### Finding the biaxial strain in the (0001) plane that gives Nb2CN (P-3m1) a chosen minimum optical phonon frequency

Below, the biaxial strain in the (0001) plane is varied for Nb2CN (P-3m1) until its minimum optical phonon frequency lies within 0.50 cm⁻¹ of 168.60 cm⁻¹. The calculations were done in Quantum ESPRESSO 7.5 with PBEsol. Results can be looked up for the settings -1, 0, +1 and +2 %, but not for any intermediate setting.

The first run, at 0 %, gives 171.69 cm⁻¹. The result is above the target. A single run does not tell us the direction, so a second one follows at +1 %, giving 168.67 cm⁻¹. With this result the target of 168.60 cm⁻¹ is met, and the search ends.